### Finding the biaxial strain in the (001) plane at which Ba2Bi2O5 (P2_1/c) reaches a wanted in-plane stress

This search targets an in-plane stress of -1.53 GPa (within 0.30 GPa) for Ba2Bi2O5 (P2_1/c), varying the biaxial strain in the (001) plane. All runs use r2SCAN in VASP 6.6.1. Runs can be performed at -2.4, -1.2, +1.2 and +2.4 %, but not at any intermediate setting.

At +1.2 %, the first result is 1.35 GPa. The value we have is too high, and more stretching needs more tensile stress. This places the next run at -2.4 %, which returns -2.90 GPa. A straight line through the last two runs reaches the target at about -1.2 %. The nearest available setting, -1.2 %, gives -1.42 GPa. The target is met at -1.2 %, with -1.42 GPa, after three runs.